The task is to pick, from 13 films that contain chlorine, a crystal whose minimum direct gap is 1.0 eV, give or take 0.2 eV. Each candidate is calculated in turn with PBEsol, using GPAW.

The table below lists the mean nearest-neighbour distance of each candidate, known from earlier calculations.

```
candidate        crystal structure                     film  mean nearest-neighbour distance (Å)
CaCl2(010)                    Pnnm                   12.8 Å                               2.6808
KTlCl2(10-10)                P-3m1                   15.0 Å                               3.0285
KCl(110)                 rock salt                    6.6 Å                               3.0657
ZnCdNCl(11-20)                 R3m                    5.2 Å                               2.0594
K5Br2Cl3(100)                 Immm                    6.7 Å                               3.0877
AgCl(001)                        –  11 Å, Ag at the surface                               2.7007
CuCl(10-10)               wurtzite                    6.4 Å                               2.2238
BaSrCl4(101)                P4/mmm                    8.2 Å                               3.0122
CuAgBrCl(11-20)               P3m1                    7.9 Å                               2.3548
Tl2BrCl(11-20)                R-3m                    9.1 Å                               2.9860
Cu2AsCl(11-20)                P3m1                    5.0 Å                               2.3002
Cs2GeCl6(111)                Fm-3m                   17.7 Å                               2.5926
Ba2ICl3(001)                     –    9 Å, I at the surface                               3.0689
```

Among films that contain chlorine, a larger mean nearest-neighbour distance mostly goes together with a larger minimum direct gap, as earlier results show. This gives us a useful hint for choosing the next candidate.

1. We begin the search with Ba2ICl3(001). The result is 4.2 eV.
2. To bring the value down, a crystal with a smaller mean nearest-neighbour distance is needed. CuAgBrCl(11-20), with a mean nearest-neighbour distance of 2.3548 Å, gives 1.1 eV.

That is within the tolerance, which means we have found the crystal we wanted.